Among 9 films that contain silicon, I searched for one with an ionisation energy of 4.297 eV, within 0.100 eV. The calculations used PW91 in GPAW 26.7.0, one candidate per run. The crystal structures had been relaxed beforehand with PBEsol, a different method from the one used here.

From earlier calculations we have the band gap for each candidate:

| candidate | crystal structure | film | band gap (eV) |
|---|---|---|---|
| SiO2(0001) | P3_221 | 5.4 Å | 3.706 |
| Si2Te3O10(001) | – | 9 Å, Si at the surface | 3.337 |
| Si3N4(0001) | P6_3/m | 7.3 Å | 1.964 |
| TiSiC2(11-20) | P3m1 | 6.5 Å | 0.847 |
| Si5Sn(010) | Imm2 | 11.9 Å, H-capped | 0.613 |
| Si2GeC(11-20) | R3m | 3.5 Å | 0.850 |
| Si3Ge2Sn(010) | Imm2 | 8.1 Å, H-capped | 0.890 |
| Si3GeSn2(100) | Imm2 | 8.2 Å, H-capped | 0.985 |
| SnSiO4(010) | Cmmm | 16.1 Å | 1.363 |

The choice was guided by earlier results for films that contain silicon. In those, a larger band gap mostly came with a higher ionisation energy.

I started with Si3GeSn2(100), which gives 4.463 eV. That is too high. So the next candidate has a smaller band gap: TiSiC2(11-20), at 0.847 eV. It gives 4.290 eV. That matches the target of 4.297 eV. The search ends with this crystal, after two runs.